The task is to find the biaxial strain in the (001) plane at which In2AsP (Pm) has a mean nearest-neighbour distance of 2.595 Å, to within 0.001 Å. I use r2SCAN in VASP for the runs. The workflow only runs at a fixed set of settings, so I can choose among 0, +0.8, +1.6 and +2.4 % and no other values.

The run at 0 % comes first and gives 2.580 Å. So far the result has been too low. Stretching a crystal usually moves its atoms apart, which is why I chose +1.6 % for the next run. The result was 2.591 Å. A linear estimate from the last two runs puts the target near +2.18 %, so I run at +2.4 %, the closest setting available. It gives 2.595 Å. With that, the target is met and no further runs are needed.